The aim is to find, among 13 crystals that contain zinc, one with a formation energy of -2.76 eV/atom, within 0.10 eV/atom. Candidates are calculated one after another with LDA in SIESTA 5.4.2.

The mean nearest-neighbour distance of each candidate is known from earlier calculations:

\begin{tabular}{lrr}
\hline
candidate & structure & mean nearest-neighbour distance (Å) \\
\hline
Zn2Cd4Te5S & P1 & 2.57 \\
MgZnSn4O10 & Amm2 & 2.02 \\
Zn2GaAgTe4 & I-42m & 2.62 \\
Mg2Zn2Te3S & Pmm2 & 2.53 \\
Zn2AlAgSe4 & I-42m & 2.43 \\
ZnFeTe2 & R3m & 2.54 \\
Zn3Sb & Cu3Au type & 2.88 \\
BaZnSO & Cmcm & 2.25 \\
ZnAl2S4 & spinel & 2.34 \\
ZnHgTeSe & P3m1 & 2.56 \\
ZnAl3GaCdO8 & R3m & 1.93 \\
Ca4Mg7Zn & Amm2 & 3.08 \\
MnZnTe2 & R3m & 2.61 \\
\hline
\end{tabular}

For crystals that contain zinc, earlier results show that the formation energy is mostly higher where the mean nearest-neighbour distance is larger. This helps in choosing which candidate to try.

1. The first candidate is Zn2GaAgTe4. Its formation energy comes out as -0.20 eV/atom.
2. The result is above the target. A crystal with a smaller mean nearest-neighbour distance is next, ZnAl3GaCdO8 at 1.93 Å, and it gives -2.73 eV/atom.

This is the crystal the search was aiming for.